## Adjusting biaxial strain in the (001) plane in RuO2 (rutile) until the volume per atom matches the target

I am searching for the biaxial strain in the (001) plane that brings the volume per atom of RuO2 (rutile) to 10.1 Å³, within 0.1 Å³. Each run is an r2SCAN calculation in VASP. The settings open to me are -2.4, -1.2, 0, +1.2 and +2.4 %, and nothing else.

At 0 % the result is 10.4 Å³. The current value is too high, and stretching a crystal usually gives it more volume. That points me to -2.4 %, which came out at 10.1 Å³. Close enough to 10.1 Å³. Search done.